# Which of the crystals that contain cobalt reaches the wanted longitudinal speed of sound

Which of 11 crystals that contain cobalt has a longitudinal speed of sound of 8.468 km/s, within 0.100 km/s? The longitudinal speed of sound is calculated with PBEsol in VASP 6.6.1, one candidate at a time. Earlier calculations give the mean nearest-neighbour distance for each candidate, as listed below.

```
candidate	structure	mean nearest-neighbour distance (Å)
CoNiCu2	Pmmm	2.45
TiInFeCo	F-43m	2.59
ScHfCo4Si4	Cmmm	2.35
NbCoGe	half-Heusler	2.44
NaLi2Co3O6	C2/m	1.96
CoNiSi2	P4/mmm	2.39
CdCo3O4	Pm-3m	2.18
CoB	Pnma	1.95
ZrCoBi	half-Heusler	2.66
CoNi2Pt3	P4/mmm	2.61
MnCo	CsCl type	2.43
```

For crystals that contain cobalt, earlier results show that the longitudinal speed of sound is mostly lower where the mean nearest-neighbour distance is larger. This helps in choosing which candidate to try.

CoNiSi2 is calculated first. The result is 6.388 km/s.

Since the value is too low, CoB is chosen next for its smaller mean nearest-neighbour distance, 1.95 Å. It gives 8.451 km/s.

That settles it: this is the crystal that was looked for.